# A target change in volume per atom among sodium-doped crystals

Which of 15 sodium-doped crystals has a change in volume per atom of -2.0 %, within 0.1 %? The change in volume per atom is calculated for one candidate at a time, with PET-OMAD-S in UPET. The table lists the candidates with their distance to the site's neighbours. The values come from earlier calculations.

| candidate | crystal structure | defect | mean distance to neighbours (Å) |
|---|---|---|---|
| ZrHfN2 | P4/mmm | Na-doped, cell of 32 atoms | 2.3236 |
| CdSbS2Br | C2/m | Na-doped, cell of 30 atoms | 2.8038 |
| BaTiO3 | Amm2 | Na-doped, +1% biaxial strain in the (001) plane, cell of 30 atoms | 2.8364 |
| Li2ZnCdF6 | R3 | Na-doped, cell of 40 atoms | 2.1545 |
| ZrTi2N3 | I4/mmm | Na-doped, cell of 30 atoms | 2.2713 |
| LiZrAlPd | F-43m | Na-doped, cell of 32 atoms | 2.8010 |
| HfTaNbC3 | P3m1 | Na-doped, cell of 24 atoms | 2.3439 |
| K2NbSbO6 | Pmm2 | Na-doped, cell of 40 atoms | 2.7916 |
| LaHg | CsCl type | Na-doped, cell of 32 atoms | 3.3045 |
| ZrFePdSi2 | I-4m2 | Na-doped, cell of 25 atoms | 3.0506 |
| SrAlAg2Sb | I4mm | Na-doped, cell of 25 atoms | 3.5289 |
| HfTi4N5 | R-3m | Na-doped, cell of 40 atoms | 2.2481 |
| KHg2 | Imma | Na-doped, cell of 24 atoms | 3.7011 |
| SrSiO3 | cubic perovskite | Na-doped, cell of 40 atoms | 2.5758 |
| LiBr | wurtzite | Na-doped, cell of 36 atoms | 2.7774 |

In sodium-doped crystals, the distance to the site's neighbours and the change in volume per atom mostly move in opposite directions, as earlier results show. Those with a larger distance to the site's neighbours thus tend to have a smaller change in volume per atom. This guided the search.

1. Na-doped SrSiO3 is calculated first. Its change in volume per atom comes out as -1.1 %.
2. The result is too high. The next crystal, Na-doped BaTiO3, has a larger distance to the site's neighbours of 2.8364 Å. It yields -1.1 %.
3. The result is above the target. So the next candidate has a larger distance to the site's neighbours: Na-doped ZrFePdSi2, at 3.0506 Å. It gives 1.1 %.
4. Contrary to the rule of thumb, Na-doped ZrFePdSi2 gives a result further from the target. The distance to the site's neighbours does not account for everything. The search continues. With the last result too high, Na-doped KHg2 follows (distance to the site's neighbours 3.7011 Å, which is larger), and it gives -2.0 %.

This crystal is therefore the one sought.